**Searching among crystals that contain nitrogen for a target longitudinal speed of sound**

This search goes through 12 crystals that contain nitrogen looking for a longitudinal speed of sound of 8.519 km/s (tolerance 0.100 km/s). Each candidate is calculated on its own, using PBEsol in the unnamed plane-wave code.

The table below gives the volume per atom of each candidate, taken from earlier calculations.

```
candidate          volume per atom (Å³)
YGa4N5 (C2/m)                    10.481
HfNbMo2N4 (P2/m)                 10.434
TiMo3N4 (P-6m2)                   9.711
ZrWN2 (P-3m1)                    10.854
YSc4GaN6 (Cmmm)                  11.519
GaAlN2 (P4/mmm)                   8.866
Hf4CN3 (I4/mmm)                  11.621
SrTaNO2 (C2/m)                   13.049
Al2GaIn3N6 (P31m)                13.056
LaN (rock salt)                  18.109
Ti2SiN (R3m)                     12.023
TiNb2CN2 (P3m1)                  10.307
```

Earlier results for crystals that contain nitrogen show that those with a larger volume per atom mostly have a lower longitudinal speed of sound, which helps pick the next candidate.

First candidate: GaAlN2, with a longitudinal speed of sound of 9.200 km/s. Since the value exceeds the target, the next candidate is TiNb2CN2, whose volume per atom is larger at 10.307 Å³. Its result is 8.502 km/s. This one fits 8.519 km/s within the tolerance, so the search ends here after two runs.